Among 12 crystals of three elements, a crystal with a minimum direct gap of 0.4 eV, within 0.1 eV, was sought. The minimum direct gap was calculated for one candidate at a time with PBE+D3(BJ) in GPAW 26.7.0. The structures used in these calculations had previously been relaxed with PBE. The mean atomic mass of each candidate, known beforehand, is listed below.

| candidate | mean atomic mass (u) |
|---|---|
| Al2AsP (R3m) | 39.96 |
| Zn8SeS7 (Pm) | 51.65 |
| GaAlAs2 (P-4m2) | 61.64 |
| GaAlAs2 (Pmn2_1) | 61.64 |
| MgZn5O6 (R3) | 37.27 |
| Ga5InN6 (R3) | 45.62 |
| Be2SeS (P-4m2) | 32.26 |
| Cd2SeS (P-4m2) | 83.96 |
| Al2SbAs (R3m) | 62.66 |
| Ge2SiN4 (Imma) | 32.77 |
| ZnBe3O4 (Amm2) | 19.55 |
| Al3Sb2As (P3m1) | 66.56 |

Within crystals of three elements, earlier results link a higher mean atomic mass to a smaller minimum direct gap in most cases. The candidates were chosen on this basis. The calculation for Ge2SiN4, taken first, yields 2.3 eV. The value lies above the target. Al3Sb2As, whose mean atomic mass is higher at 66.56 u, was calculated next and gives 0.4 eV. This crystal is the one sought, and the search ends after two runs.